For MnCoTe2 (Pmma), the maximum atomic spin moment should be 2.659 μB, within 0.020 μB. Which biaxial strain in the (001) plane gives this? AM05 calculations in SIESTA are used to find out. Relaxation of the structures was done earlier, with PBEsol. We can run the calculation at -3, -2, -1 and 0 % only.

Start at 0 %. The result is 2.806 μB.
The first value was too high, and it came from an end setting. Only one direction is open. The next run uses -2 % and gives 2.535 μB.
The last two runs give a straight line. It reaches the target at about -1.1 %. We run at -1 %, the nearest setting, and get 2.667 μB.
This is within the tolerance. The search ends.